Which of 15 crystals that contain silicon has a density of 4.523 g/cm³, within 0.200 g/cm³? To find out, I calculated the density for one candidate at a time. I used CHGNet 0.3.0 in the chgnet package.

The mean atomic mass does not need to be calculated. The table lists it for every candidate.

| candidate | mean atomic mass (u) |
|---|---|
| Si3Sn (P3m1) | 50.7 |
| Ti5Si3C (P6_3/mcm) | 37.3 |
| Fe2SiSn (P-6m2) | 64.6 |
| HfSiO4 (F-43m) | 45.1 |
| ZrMoSiN (R3m) | 57.3 |
| Si4Ge (R3m) | 37.0 |
| Si5GeN8 (Cc) | 23.2 |
| Ti4Ni3PtSi4 (Pm) | 56.2 |
| Ni3PtSi4 (Pm) | 60.4 |
| LaPt2Si2 (P4/nmm) | 117.0 |
| HfVSiC (R3m) | 67.4 |
| SiGeC14 (Imm2) | 16.8 |
| HfSi2 (Fddd) | 78.2 |
| ZrCuSi2 (P4/nmm) | 52.7 |
| Si2GeO6 (C2) | 25.0 |

Earlier results for crystals that contain silicon show a trend. Those with a higher mean atomic mass mostly have a higher density. We use this to guide the choice.

The first crystal to be calculated is Fe2SiSn. It gives 7.101 g/cm³. Since the value is too high, the search moves to a lower mean atomic mass. The next candidate is Ti5Si3C, with 37.3 u. It gives 4.386 g/cm³. This crystal meets the target. No further candidates need to be checked.